Among 8 sheets that contain selenium, a crystal is sought whose electron affinity equals 5.220 eV to within 0.060 eV. Candidates are calculated one after the other with r2SCAN in VASP 6.6.1. The calculations were performed on structures relaxed beforehand with PBE+D3(BJ).

The following table lists the band gap of the candidates, taken from earlier calculations.

\begin{tabular}{lrr}
\hline
candidate & form & band gap (eV) \\
\hline
W5Se4S6 & single layer & 1.94 \\
WMoSe4 & single layer & 1.65 \\
Pt5Se8S2 & single layer & 1.54 \\
Mo2SeS3 & 2 layers & 1.35 \\
MoSeS & single layer & 1.78 \\
Hf2TiSe6 & single layer & 0.22 \\
GeSn2Se6 & 2 layers & 0.61 \\
SnSe2 & single layer & 1.04 \\
\hline
\end{tabular}

Earlier results for sheets that contain selenium show that those with a larger band gap mostly have a smaller electron affinity. This guides the choice of candidates.

The first crystal calculated is Mo2SeS3, with the result 4.469 eV. As the value falls short of the target, the next candidate is chosen with a smaller band gap. This is GeSn2Se6 (0.61 eV), which yields 5.500 eV. This is too high, so a crystal with a larger band gap is taken next: SnSe2, whose band gap is 1.04 eV. It gives 5.241 eV. The search is complete, since this crystal meets the target, 5.220 eV.